### Finding a target work function among films that contain barium

Which of 10 films that contain barium has a work function of 3.758 eV, within 0.040 eV? We calculate the work function for one candidate at a time, with PBEsol in the unnamed plane-wave code. The mean nearest-neighbour distance of every candidate is known from earlier calculations. Here they are.

| candidate | crystal structure | film | mean nearest-neighbour distance (Å) |
|---|---|---|---|
| BaMgAgGe2(100) | I-4m2 | 6.8 Å | 2.7384 |
| Rb4K11Ba6Sb9(100) | – | 9 Å, Rb at the surface | 3.5032 |
| BaCo2Ge2(100) | I4/mmm | 4.0 Å | 2.4150 |
| Ba3IrSeO5(010) | – | 12 Å, Se at the surface | 2.1810 |
| BaHfAs2(11-20) | R-3m | 6.0 Å | 2.7680 |
| BaPdSiGe2(100) | I4mm | 4.5 Å | 2.6333 |
| BaCu4As2(10-10) | R-3m | 6.0 Å | 2.4768 |
| BaSi2(001) | P4_332 | 5.0 Å | 2.6200 |
| BaZn2P2(100) | I4/mmm | 5.9 Å | 2.5254 |
| BaZnPdSb2(110) | P4/nmm | 9.5 Å | 2.8177 |

Earlier results for films that contain barium show a pattern. Those with a larger mean nearest-neighbour distance mostly have a smaller work function. We use this to choose the next candidate.

1. The first candidate is Ba3IrSeO5(010). Its work function comes out as 4.045 eV.
2. This is too high. So we pick a crystal with a larger mean nearest-neighbour distance: BaCo2Ge2(100), with 2.4150 Å. It gives 4.513 eV.
3. The result for BaCo2Ge2(100) moved away from the target, against the rule of thumb. So the mean nearest-neighbour distance is not all that counts. We continue the search. With the result too high, we chose BaZnPdSb2(110), whose mean nearest-neighbour distance of 2.8177 Å was larger. Its calculation gave 3.647 eV.
4. Linear estimate puts the mean nearest-neighbour distance at about 2.7661 Å, so BaHfAs2(11-20) (2.7680 Å) is next. It gives 3.408 eV.
5. The rule of thumb did not work for BaHfAs2(11-20). Its result lies further from the target. The mean nearest-neighbour distance is only part of the story. We go on. We need a higher result, which points to a smaller mean nearest-neighbour distance. BaZn2P2(100), with 2.5254 Å, gives 3.765 eV.

This crystal meets the target of 3.758 eV. The search ends after five runs.